## Searching crystals of space group Cm that contain nitrogen for a target bulk modulus

This search looks among 11 crystals of space group Cm that contain nitrogen for one whose bulk modulus equals 169.5 GPa, within 7.0 GPa. Candidates are calculated one after the other with PET-MAD-S 1.6 in UPET 0.3.1.

The following table gives the formation energy of the candidates, as obtained in earlier calculations.

```
candidate	formation energy (eV/atom)
Ta3NbN5	-1.283
Zr3HfC2N2	-1.595
Y2ScInN4	-1.522
HfMo2N3	-0.899
AlGa3Sb2N2	-0.114
Zr5HfCN5	-1.857
ZrHf5AlGaN2	-1.086
ScAl4InN6	-1.427
Al2Ga2P3N	-0.632
Ag3Te2C3SN3	0.296
NaLiSi4N6	-1.279
```

Earlier results for crystals of space group Cm that contain nitrogen show that those with a higher formation energy mostly have a lower bulk modulus. The next candidate is chosen with this in mind. The first candidate is Al2Ga2P3N, with a calculated bulk modulus of 99.2 GPa. The result is below the target. The search therefore moves to a crystal with a lower formation energy, NaLiSi4N6 (-1.279 eV/atom), which gives 173.9 GPa. This crystal is the one that was looked for, so the search ends here.